Sought here is the biaxial strain in the (100) plane that gives Ba2HfTiO6 (P4/mmm) a strain normal to the plane of -0.44 % within 0.10 %. The values come from r2SCAN in VASP. Sampling is restricted to -1.6, -0.8, +0.8 and +1.6 %, with nothing in between.

First run: -0.8 %, giving 0.49 %.

The value so far is too high. Since a crystal that is stretched in a plane usually gets thinner across it, the next run moves to +0.8 %, which gives -0.48 %. This falls within the tolerance, so the search for -0.44 % ends with two runs.